To find the biaxial strain in the (10-10) plane that brings the maximum zone-centre phonon frequency without LO shift of PtS2 (CdI2 type) to 341.9 cm⁻¹ within 0.7 cm⁻¹, a series of r2SCAN+D3(BJ) calculations was run in the unnamed plane-wave code. Calculations are, however, available only at -3, -1.5, 0, +1.5 and +3 %, so the answer must be drawn from these settings alone.

The first run, at 0 %, gives 345.7 cm⁻¹. To learn how the value responds, a second calculation is carried out at -1.5 %, the first having come out too high. It yields 349.1 cm⁻¹. On a linear estimate, the target should be met at approximately +1.7 %. The closest setting on offer is +1.5 %, and there the result is 342.3 cm⁻¹. This falls within the tolerance, and the search concludes after three runs.